Our target is a density of 6.182 g/cm³ for NaLiMo2O4 (C2/m), within 0.010 g/cm³. We vary the biaxial strain in the (100) plane and calculate each setting with PBEsol in VASP. The answer has to come from a fixed set of settings, because runs are possible only at -1.6, -0.8, 0, +0.8 and +1.6 %.

We start with -0.8 % and obtain 6.117 g/cm³.

So far the result is too low. We know that stretching a crystal usually lowers its density. This points us to -1.6 %, and the run there gives 6.188 g/cm³.

This result meets the target within the tolerance, and the search ends.

Interpolating between the runs, we would reach exactly 6.182 g/cm³ at about -1.532 %.